At what biaxial strain in the (010) plane does Ge3Pb5O8 (Cm) reach a minimum direct gap of 0.780 eV, to within 0.007 eV? Calculations with rev-vdW-DF2 in VASP 6.6.1 can settle this. You can't pick an arbitrary value here. Runs are possible only at -3, -2, -1 and 0 %.

The run at 0 % is the starting point, and it yields 0.794 eV. Too high on the first try, and that try was already at one end of the range. So the remaining candidates all lie on one side, and the next run uses −2 %, giving 0.732 eV. The results at −2 % and 0 % fall on either side of the target. A run at −1 %, between the two, gives 0.761 eV. Neither −1 % nor 0 % is within the tolerance, although the target of 0.780 eV sits between their results and no setting lies between them. The closest result belongs to 0 %: 0.794 eV. A linear estimate places the target at about −0.4 %.